### Strain along [010] under uniaxial stress as a control on the band gap of TaNbO5 (Pmn2_1)

For TaNbO5 (Pmn2_1), the goal is a band gap of 1.860 eV within 0.010 eV, and the strain along [010] under uniaxial stress that gives it is sought through WC calculations in SIESTA. Before these calculations, all structures were relaxed with LDA. Runs are possible at -1, -0.5, 0, +0.5 and +1 % only, so the answer has to be one of these settings.

At −1 %, the first run yields 1.724 eV. With the first setting already at the limit of the range and its result too low, every remaining candidate lies on one side. Next in line is −0.5 %, with a result of 1.796 eV. From a linear estimate through the last two runs, the target lies near −0.06 %, so the next run is at 0 %, the closest setting available. It gives 1.859 eV. This is within the tolerance, and the search ends after three runs.

For reference, each run described above appears in the following table, in order of execution.

<table>
<tr><th>strain (%)</th><th>band gap (eV)</th></tr>
<tr><td>−1</td><td>1.724</td></tr>
<tr><td>−0.5</td><td>1.796</td></tr>
<tr><td>0</td><td>1.859</td></tr>
</table>